This page records a search for the biaxial strain in the (111) plane that brings the mean nearest-neighbour distance of AlN (zinc blende) to 1.912 Å (tolerance 0.001 Å), using PBE in Quantum ESPRESSO. Runs are possible at -2, -1, 0, +1 and +2 % and at no other settings.

Starting at 0 %, I get 1.908 Å. The result so far is too low. Since stretching a crystal usually moves its atoms apart, I moved to +2 %, which gives 1.912 Å. The target of 1.912 Å is met within the tolerance, and the search stops.